## Finding the pressure that gives Se (P3_221) the band gap we want

Suppose we want the band gap of Se (P3_221) to be 0.741 eV, give or take 0.050 eV. What pressure is needed? Calculations with GLLB-SC, using GPAW 26.7.0, will tell us. The crystal structures used here had already been relaxed with r2SCAN+D3(BJ), which is a different method. You cannot pick any setting you like, though. A run can be carried out at 0, 2, 4 and 6 GPa only.

Our first calculation is at 6 GPa. The result is 0.552 eV.

Because the first run was already at an extreme setting and came out too low, only settings in the other direction remain. We therefore move to 4 GPa, which gives 0.739 eV. This is near enough to 0.741 eV, so we stop after two runs.